This entry determines, by PET-OMat-S calculations in UPET 0.3.1, the share of Ga replaced by Al at which ScGa3In2N6 (Cm) attains a density of 5.5 g/cm³ within 0.1 g/cm³. Only the settings 0, 33.3, 66.7 and 100 % are open to calculation.

I start at 100 % and obtain 4.7 g/cm³. I began at an extreme setting, and the value came out too low. That leaves the settings on a single side, and of these I take 33.3 % next. The result is 5.4 g/cm³. The result falls inside the tolerance, and I stop the search at this point.